# Identifying, among films with (11-20) faces, a crystal with the required electron affinity

To identify, among 8 films with (11-20) faces, a crystal with an electron affinity of 3.47 eV to within 0.03 eV, vdW-DF-cx calculations in SIESTA 5.4.2 are carried out for one candidate after another. The crystal structures had previously been relaxed with r2SCAN. The table below lists the band gap of each candidate, taken from calculations carried out previously.

```
candidate           crystal structure             film  band gap (eV)
Al4SbAs2P(11-20)                 P3m1           10.2 Å            1.1
GaInP2(11-20)                    P3m1            8.0 Å            1.7
GaBN2(11-20)                     P3m1            8.6 Å            2.2
MgZnSeS(11-20)                    R3m            8.0 Å            2.8
ScAl3N4(11-20)                   P3m1            8.0 Å            2.5
InP(11-20)                   wurtzite            8.4 Å            1.6
Al2GaIn2As5(11-20)                R3m            4.1 Å            1.8
SiGeSn(11-20)                    P3m1  4.2 Å, H-capped            2.0
```

Which candidate to try is decided with reference to films with (11-20) faces, for which earlier work shows that a larger band gap is mostly accompanied by a smaller electron affinity. We begin with GaBN2(11-20), which gives 3.02 eV. As the result falls short of the target, the next candidate should have a smaller band gap. GaInP2(11-20), with 1.7 eV, yields 3.62 eV. A linear estimate places the target at a band gap of about 1.8 eV, and the remaining candidate nearest to it is Al2GaIn2As5(11-20), whose band gap is 1.8 eV. Its result is 3.48 eV. The target of 3.47 eV is matched to within the tolerance, and the search among the crystals stops here.